### Finding a crystal with a chosen formation energy among crystals of space group I-4

Among 15 crystals of space group I-4, I looked for one with a formation energy of -0.5271 eV/atom, within 0.1000 eV/atom. I calculated the formation energy with PBE in VASP 6.6.1, one candidate at a time.

For all candidates the mean atomic mass was known beforehand, as listed here.

| candidate | mean atomic mass (u) |
|---|---|
| Hf2SiGeO8 | 48.81 |
| LaScTaNbO8 | 48.81 |
| MgCdGe2As4 | 72.71 |
| Au2GePbSe4 | 123.71 |
| ZrHfSi2O8 | 37.82 |
| Ga2HgS4 | 66.90 |
| V2NiB | 42.85 |
| ZnAg2SiSe4 | 78.14 |
| CaLa4CdSe8 | 95.71 |
| SiO2 | 20.03 |
| MnGa2S4 | 46.09 |
| Al4GaSb5 | 78.65 |
| LiFeAsO4 | 28.81 |
| BaSrRuSnO6 | 54.07 |
| Zr2HfGeO8 | 46.80 |

Earlier results show that, among crystals of space group I-4, a higher mean atomic mass mostly goes with a higher formation energy. This guided which candidate I tried next.

The first candidate was Al4GaSb5. Its formation energy came out as -0.1654 eV/atom.

That is too high, so I moved to a crystal with a lower mean atomic mass: MgCdGe2As4, at 72.71 u. It gave -0.1815 eV/atom.

To bring the value down, I turned to a crystal with a lower mean atomic mass. That was Ga2HgS4, at 66.90 u, which gave -0.5373 eV/atom.

The value is close enough to -0.5271 eV/atom, so this crystal is the one I wanted, found after three runs.